Target formation energy among crystals that contain titanium

Among 14 crystals that contain titanium, one with a formation energy of -0.449 eV/atom, within 0.100 eV/atom, is sought. Candidates are calculated one at a time with r2SCAN in the unnamed code. Earlier calculations give the following values of mean nearest-neighbour distance for the candidates:

\begin{tabular}{lrr}
\hline
candidate & structure & mean nearest-neighbour distance (Å) \\
\hline
TiTaSiC3 & Imm2 & 2.076 \\
TiNbAlC & P-3m1 & 2.329 \\
Ti2InC & P6\_3/mmc & 2.347 \\
Zr3TiO8 & I-42m & 1.981 \\
BaSrZrTiO6 & Pmmm & 2.166 \\
TiC3O8 & C2 & 1.408 \\
Sr2HfTiO6 & I4/m & 2.106 \\
Ti4NiPt3Si8 & Pm & 2.425 \\
TiZnCu2Se2S2 & Aem2 & 2.299 \\
Ti4CoPt3Si8 & Pm & 2.417 \\
HfTi2Ta2NbN6 & Pmm2 & 2.159 \\
TiZnCu2Se2S2 & Ama2 & 2.322 \\
TiNb2CN2 & Pm & 2.091 \\
Ti3VCN3 & P4mm & 2.068 \\
\hline
\end{tabular}

Earlier results for crystals that contain titanium show that a larger mean nearest-neighbour distance mostly goes with a higher formation energy. This guides the choice among the candidates.

The first candidate is TiNb2CN2, with a formation energy of -1.024 eV/atom.

Too low. Next is BaSrZrTiO6, whose mean nearest-neighbour distance is larger at 2.166 Å, giving -3.486 eV/atom.

The result for BaSrZrTiO6 moved away from the target, against the rule of thumb, so mean nearest-neighbour distance is not all that counts. The search goes on. Since the value is too low, the search moves to a larger mean nearest-neighbour distance: Ti4NiPt3Si8 (2.425 Å), giving -0.494 eV/atom.

With the result inside the tolerance of the target, this crystal is the one sought. The search took three runs.